Biaxial strain in the (001) plane as a control on the volume per atom of CaSiO3 (cubic perovskite)

We ask at which biaxial strain in the (001) plane the volume per atom of CaSiO3 (cubic perovskite) reaches 8.91 Å³, within 0.01 Å³, and answer with PBEsol calculations in VASP. Runs are available at -2.25, -1.5, -0.75 and 0 % and at no other setting.

At 0 %, the first calculation yields 9.14 Å³. With the value too high, the study turns to the side that the physics favours, because stretching a crystal usually gives it more volume. It runs −1.5 % and obtains 8.98 Å³. A straight line through the two latest points meets the target near −2.16 %. At −2.25 %, the closest available setting, we obtain 8.91 Å³. This falls inside the tolerance, and no further run is needed.